The aim is to find, among 13 crystals that contain vanadium, one with a formation energy of -1.88 eV/atom, within 0.07 eV/atom. We calculate the formation energy for one candidate at a time with r2SCAN in GPAW. The table below gives the known mean atomic mass of each candidate.

| candidate | mean atomic mass (u) |
|---|---|
| ZrVN2 (P4/mmm) | 42.55 |
| ZrVC2 (R-3m) | 41.55 |
| TiTa2VSi4 (Pmm2) | 71.63 |
| V3Pb (Pm-3n) | 90.01 |
| VMn3 (Cu3Au type) | 53.94 |
| VCoO4 (Cmmm) | 28.98 |
| Ti2VMoSi8 (C222) | 38.94 |
| V2AlC (P6_3/mmc) | 35.22 |
| VCu3O4 (I-42m) | 38.20 |
| TiV2 (cubic Laves) | 49.92 |
| ZrHfV2Si4 (Pmm2) | 60.49 |
| VCrB2 (P-1) | 31.14 |
| Ti3VSi2Ge2 (Pm) | 49.50 |

Earlier results for crystals that contain vanadium show that those with a higher mean atomic mass mostly have a higher formation energy. This helps decide which candidate to try next.

First up is ZrVC2. Its formation energy comes out at -0.72 eV/atom.

Too high. We move to a lower mean atomic mass and try VCoO4 (28.98 u), which gives -1.89 eV/atom.

That fits, so the search stops with this crystal.